The aim was a minimum direct gap of 1.725 eV for AgHF2 (R-3m), within 0.040 eV, by varying the thickness of a film with (11-20) faces. Calculations used PBEsol in GPAW. Only 3.7, 5.6, 7.4 and 9.3 Å are available as settings for the runs.

The first run, at 3.7 Å, gives 2.498 eV. Since the first run used an extreme setting and came out too high, the search could only continue in one direction. 7.4 Å was next and gave 1.832 eV. The target was not yet reached, so we went on to 9.3 Å. It gives 1.704 eV. This lies within the tolerance, which ends the search after three runs.